For 8 films that contain oxygen, the ionisation energy is computed one by one with PBE using VASP 6.6.1, until a value of 6.487 eV within 0.090 eV is found.

Earlier calculations have given the mean nearest-neighbour distance for every candidate. These values are collected below.

| candidate | crystal structure | film | mean nearest-neighbour distance (Å) |
|---|---|---|---|
| Mg3ZnO4(010) | C2/m | 4.5 Å | 2.048 |
| PrClO(100) | P4/nmm | 4.0 Å | 2.465 |
| Mg2ZnO3(100) | C2/m | 19.2 Å | 2.123 |
| BaAgO2(001) | Cmcm | 8.7 Å | 2.204 |
| Mg3SeO2(11-20) | P-3m1 | 6.6 Å | 2.086 |
| Si2N2O(010) | Cmc2_1 | 8.3 Å | 1.654 |
| MgSiO3(001) | Pnma | 9.7 Å | 1.825 |
| InCu3O2(0001) | R-3m | 13.1 Å | 1.958 |

The choice is guided by earlier results for films that contain oxygen, in which the ionisation energy is mostly lower where the mean nearest-neighbour distance is larger.

The first candidate is PrClO(100), and its ionisation energy comes out as 4.358 eV. The value falls short of the target. Next, InCu3O2(0001) is chosen for its smaller mean nearest-neighbour distance (1.958 Å), and 4.342 eV is obtained. For InCu3O2(0001), the rule of thumb fails, as the result departs from the target. Other factors besides the mean nearest-neighbour distance must play a part, and the search proceeds. Since the result is too low, a smaller mean nearest-neighbour distance is required. The candidate Si2N2O(010) (1.654 Å) gives 6.536 eV. The target, 6.487 eV, is met by this crystal, which is therefore the one sought.